The question was which of 14 crystals of space group Cm had a minimum direct gap of 1.190 eV, within 0.100 eV. The minimum direct gap was calculated for one candidate at a time with PW91 in GPAW. The calculations used structures previously relaxed with PBE. Each candidate's mean atomic mass had been known before the search and is given here.

```
candidate   mean atomic mass (u)
AlGa2InO6                  37.72
Al6Ga2P7N                  33.26
VGaSb4O10                  47.98
Zn2CdHgTe4                119.27
ZnCd3S4                    66.36
LuGa3O6                    48.01
YAlGa2N4                   38.92
ScInSe3                    79.34
Al4AsP3                    34.47
Zn2Al3InO8                 32.47
InGe2SbTe5                113.32
GaAlN2                     31.18
ScAl2GaN4                  28.08
Cd5Te3Se2                 110.28
```

Earlier results for crystals of space group Cm showed that those with a higher mean atomic mass mostly had a smaller minimum direct gap, and this guided the choice of candidates.

First, ScAl2GaN4 was taken, giving a minimum direct gap of 3.199 eV. A candidate with a higher mean atomic mass was needed because the result was too high. Cd5Te3Se2, with 110.28 u, gave 0.357 eV. The straight line through the last two points reached the target at a mean atomic mass near 86.19 u. The next candidate was therefore ScInSe3, whose mean atomic mass is 79.34 u. It gave 0.541 eV. To raise the value, LuGa3O6 was calculated next, its mean atomic mass being 48.01 u and thus lower. The result was 2.090 eV. Taking a linear estimate through the two latest results, the target corresponded to a mean atomic mass of about 66.21 u. ZnCd3S4 came nearest with 66.36 u and gave 1.188 eV. With this result the crystal sought was found, and no further candidates were calculated.